To find the strain along [11-20] under uniaxial stress that gives AlInAsP (P3m1) a density of 4.20 g/cm³ within 0.01 g/cm³, I ran PET-MAD-S 1.6 calculations in UPET. The available settings for runs are 0, +1.5, +3 and +4.5 %, and no others.

Run one, at 0 %: 4.23 g/cm³. The value so far is too high. Since stretching a crystal usually lowers its density, the next run was +1.5 %, which gave 4.20 g/cm³. That is close enough to 4.20 g/cm³, so no further runs are needed.